# Finding a target band gap among crystals of space group Imm2

Target: band gap equal to 1.356 eV within 0.100 eV, among 10 crystals of space group Imm2. Method HSE06, code unnamed, one candidate per run. Geometries come from an earlier relaxation with PBEsol.

Known beforehand for each candidate is its mean atomic mass:

| candidate | mean atomic mass (u) |
|---|---|
| AlGaInAs3 | 73 |
| SiGeSnCO8 | 30 |
| Si2GeSnO8 | 31 |
| Hf2GeSnO8 | 56 |
| Na3LiAgBr2Cl3 | 45 |
| Ta2NbVO8 | 53 |
| SiGeSnPbO8 | 46 |
| Zn2CdO3 | 49 |
| HfSiGeSnO8 | 44 |
| Sr2Ca2Bi2O | 98 |

For crystals of space group Imm2, previous results show a trend: higher mean atomic mass, mostly smaller band gap. The choice of candidates follows it.

The first run, for Hf2GeSnO8, gives 3.756 eV. Too high. Moving to a higher mean atomic mass, I ran Sr2Ca2Bi2O (mean atomic mass 98 u) and got 1.377 eV. That is close enough to 1.356 eV to be within the tolerance, so this crystal is the one sought.